Which of 12 crystals of four elements has a refractive index of 1.67, within 0.02? We calculate the refractive index one candidate at a time with r2SCAN in the unnamed code. For each candidate, the minimum direct gap is known from earlier calculations:

| candidate | minimum direct gap (eV) |
|---|---|
| Ba2LaNbO6 (C2/m) | 3.7 |
| Mg2PbTe2Se (Cm) | 1.8 |
| Ba2ScTaO6 (Fm-3m) | 3.6 |
| Cs2LiYCl6 (Fm-3m) | 5.5 |
| BaSrHf2O6 (Imm2) | 4.5 |
| Be2GaCuS4 (I-42m) | 2.8 |
| SiGeSn2O8 (I-4m2) | 2.5 |
| Be2AlCuS4 (I-42m) | 2.7 |
| AlAg2BS4 (I-4) | 2.7 |
| ZnCdSeS (Pmm2) | 1.5 |
| Al2GaInN4 (Pm) | 2.1 |
| NbGa2SbO8 (Cm) | 3.4 |

For crystals of four elements, those with a larger minimum direct gap mostly have a lower refractive index. We use this to choose the next candidate.

First candidate: ZnCdSeS, with 2.45. This is too high, so we pick a crystal with a larger minimum direct gap: BaSrHf2O6, at 4.5 eV. It gives 2.05. Above target. Cs2LiYCl6 has a larger minimum direct gap, 5.5 eV, and gives 1.68. That matches 1.67. The search ends after three runs.